Among 10 films with (11-20) faces, we want one whose electron affinity comes to 3.909 eV, within 0.060 eV. Calculations run one candidate at a time with PBE in GPAW.

Earlier calculations give the band gap of each candidate, listed below.

```
candidate          crystal structure             film  band gap (eV)
MgZnTe2(11-20)                  P3m1            4.5 Å           2.76
HgZnTe2(11-20)                   R3m            6.8 Å           1.08
TlBiS2(11-20)                   R-3m            8.3 Å           1.55
MgSiO3(11-20)                    R-3            9.6 Å           3.54
CrCuAsBr(11-20)                  R3m            5.6 Å           0.29
InN(11-20)                  wurtzite            9.0 Å           0.39
Si3C(11-20)                     P3m1            6.8 Å           0.19
SiGe3(11-20)                     R3m  4.0 Å, H-capped           1.98
MgSnAs2(11-20)                   R3m            8.6 Å           0.56
MgZn3Se2S2(11-20)               P3m1           10.0 Å           2.17
```

Among films with (11-20) faces, a larger band gap has mostly gone with a smaller electron affinity in earlier results. We use that to guide the choice. Our first calculation is for SiGe3(11-20) and gives 3.011 eV. Below the target. MgSnAs2(11-20) has a smaller band gap, 0.56 eV, and gives 4.518 eV. A linear estimate based on the last two results gives a band gap of roughly 1.13 eV. Among those left, HgZnTe2(11-20) is closest at 1.08 eV. Its result is 4.058 eV. Following a straight line through the two latest results, we aim for a band gap of about 1.25 eV. That points to TlBiS2(11-20) (1.55 eV), which gives 3.267 eV. We are closing this search with no hit. Judging by the results so far and the rule we searched by, the band gap of the wanted crystal should lie between 1.08 eV and 1.55 eV. None of the untried candidates has a band gap in that interval. The closest was HgZnTe2(11-20), with 4.058 eV.